Target for this search: a formation energy of -1.9570 eV/atom, within 0.1000 eV/atom, among 12 crystals that contain hafnium. Candidates are calculated in turn with PBEsol in GPAW 26.7.0. For all candidates the mean atomic mass is known in advance, as the table shows.

<table>
<tr><th>candidate</th><th>mean atomic mass (u)</th></tr>
<tr><td>ZrHfVS6 (P3m1)</td><td>57.0</td></tr>
<tr><td>Zr2HfGeS8 (C222)</td><td>57.5</td></tr>
<tr><td>HfVCoSi2 (I-4m2)</td><td>68.9</td></tr>
<tr><td>HfZn2PbO6 (R3)</td><td>61.2</td></tr>
<tr><td>ZrHfSe4 (Cmmm)</td><td>97.6</td></tr>
<tr><td>HfGeTe4 (Cmc2_1)</td><td>126.9</td></tr>
<tr><td>SrHfO3 (cubic perovskite)</td><td>62.8</td></tr>
<tr><td>HfSi2SnO8 (I-4m2)</td><td>40.1</td></tr>
<tr><td>Hf2SiGe (Pmc2_1)</td><td>114.4</td></tr>
<tr><td>HfTiGe2O8 (P-1)</td><td>41.6</td></tr>
<tr><td>ZrHf2TiN4 (Cm)</td><td>69.0</td></tr>
<tr><td>K4ZrHfF12 (C2)</td><td>36.3</td></tr>
</table>

In earlier results for crystals that contain hafnium, mean atomic mass and formation energy mostly rise together: a higher mean atomic mass goes with a higher formation energy. This guides the choice. Starting with ZrHfSe4, the calculation gives -1.1817 eV/atom. Since the result is too high, ZrHf2TiN4 is chosen next for its lower mean atomic mass of 69.0 u, and it gives -1.8923 eV/atom. The target of -1.9570 eV/atom is met by ZrHf2TiN4, with -1.8923 eV/atom, after two runs.